Using VASP with PBEsol, I determine at which strain along [001] under uniaxial stress the volume per atom of SiO2 (Fd-3m) is 17.17 Å³, to within 0.01 Å³. The set of settings I can compute is fixed to 0, +1.2, +2.4 and +3.6 %, and no other setting can be checked.

I start at 0 %. The result is 17.14 Å³.

The result so far is too low. Since stretching a crystal usually gives it more volume, I move to +1.2 %, which gives 17.17 Å³.

With this the target is met, and I close the search after two runs.